At which thickness of a film with (11-20) faces does the band gap of Al2AsP (R3m) reach 1.55 eV, within 0.05 eV? This is determined here through r2SCAN calculations in VASP. The crystal structures had been relaxed beforehand with PBEsol. The admissible settings are limited to 3.9, 7.9, 11.8 and 15.8 Å.

At 15.8 Å, the initial calculation yields 1.38 eV. An extreme setting was used for the first run, and the resulting value fell short of the target. The remaining settings all lie on one side of it. Of these, 11.8 Å came next and gave 1.40 eV. Moving further in the same direction, the next run is made at 7.9 Å, with the result 1.55 eV. This lies within the tolerance, and the search ends here.